Task: determine the share of Zr replaced by Ti for which the mean nearest-neighbour distance of Zr2HfCN2 (I4mm) equals 2.2827 Å to within 0.0080 Å, using PBE calculations in CP2K 2026.2. Calculations can only be run at the following settings: 0, 25, 50, 75 and 100 %.

We start at 75 % and obtain 2.1656 Å. This is too low, and one run does not show which way to go, so a second run is made at 100 %. It gives 2.1222 Å. A straight line through the last two runs reaches the target at about 8 %. The nearest available setting is 0 %, which gives 2.2857 Å. This falls within the tolerance, which ends the search.